There are 9 crystals that contain carbon to choose from. We look for one with an effective hole mass of 0.211 mₑ, within 0.010 mₑ, calculating one candidate at a time with MS2 in GPAW.

For each candidate, the minimum direct gap is already known from previous calculations. The table below shows these values.

| candidate | structure | minimum direct gap (eV) |
|---|---|---|
| NaCNO | R3m | 4.993 |
| Ga4SeC2S | I-4 | 1.667 |
| In4SeC2S | I-4 | 0.628 |
| SiC | zinc blende | 4.878 |
| LiGaC | P6_3/mmc | 1.681 |
| SnC | P6_3mc | 0.848 |
| Ga2CS | R3m | 1.397 |
| GeC | P6_3mc | 3.512 |
| SnC | zinc blende | 0.789 |

In earlier results for crystals that contain carbon, the minimum direct gap and the effective hole mass mostly rise together, so a larger minimum direct gap points to a larger effective hole mass. This rule informs the choice. A first calculation for GeC gives an effective hole mass of 0.385 mₑ. Too high a result points to a crystal with a smaller minimum direct gap. The choice is LiGaC, with 1.681 eV. It yields 0.317 mₑ. This is too high, so a crystal with a smaller minimum direct gap comes next. It is Ga2CS, with a minimum direct gap of 1.397 eV, and it gives 0.280 mₑ. A linear estimate gives a minimum direct gap of about 0.867 eV for the target. Of the candidates left, SnC (P6_3mc) lies closest, at 0.848 eV. It gives 0.206 mₑ. This meets the target of 0.211 mₑ within the tolerance. The crystal sought has been found after four runs.